**Finding the strain along [010] under uniaxial stress at which BaZrAg2Te4 (Cmm2) reaches a chosen volume per atom**

This part asks at which strain along [010] under uniaxial stress the volume per atom of BaZrAg2Te4 (Cmm2) comes to 36.047 Å³, with a tolerance of 0.020 Å³. To answer this, calculations were run with PBE in VASP 6.6.1. Only a fixed set of settings is available for the runs, namely -0.5, 0, +0.5 and +1 %.

The search starts at 0 %, where the result is 35.792 Å³. At this stage the value is too low. Since stretching a crystal usually gives it more volume, the search moved to +1 %, and the calculation there gave 36.050 Å³.

This result is close enough to the target of 36.047 Å³, and the search stops after two runs. If the runs are interpolated, the setting for exactly 36.047 Å³ comes out as about +0.988 %.